Among 10 crystals of space group P-3m1 that contain selenium, the search looks for a density of 5.08 g/cm³, within 0.10 g/cm³. Each candidate is calculated in turn with r2SCAN+D3(BJ) in VASP 6.6.1. Known mean atomic masses of the candidates:

```
candidate     mean atomic mass (u)
TiTaSe4                      90.78
Mg2In2Te2Se3                 85.60
NbWSe4                       98.77
ZrTaSe4                      98.01
HfTaSe4                     112.55
SnSeS                        76.58
Sb4TeSe                     115.60
TiSnSe4                      80.41
MoTeSe                      100.84
WMoSe2S2                     83.64
```

The choice is guided by earlier results for crystals of space group P-3m1 that contain selenium: where the mean atomic mass is higher, the density is mostly higher as well.

NbWSe4 is run first and yields 7.71 g/cm³. Too high, so next is SnSeS, with its lower mean atomic mass (76.58 u). It comes out at 5.17 g/cm³. With this result the search is complete: this crystal meets 5.08 g/cm³.